# Search for the biaxial strain in the (0001) plane that gives HgO (P3_221) the wanted band gap

For HgO (P3_221), the biaxial strain in the (0001) plane was sought at which the calculated band gap equals 1.223 eV within 0.005 eV. All runs used PBEsol+D3(BJ) in GPAW. The geometries used here come from an earlier relaxation with PBE+D3(BJ). Runs are restricted to -1.5, -0.75, 0, +0.75 and +1.5 %.

At 0 %, the initial value is 1.167 eV. This is below the target, and since a single run does not show which direction to take, a second run follows at +0.75 %, giving 1.196 eV. Next, +1.5 % is chosen as the available setting nearest to +1.45 %, where a straight line through the last two results meets the target. It gives 1.221 eV. With this value inside the tolerance, the search is complete.

For reference, the runs discussed above are summarized below in chronological order.

```
strain (%)  band gap (eV)
0                   1.167
0.75                1.196
1.5                 1.221
```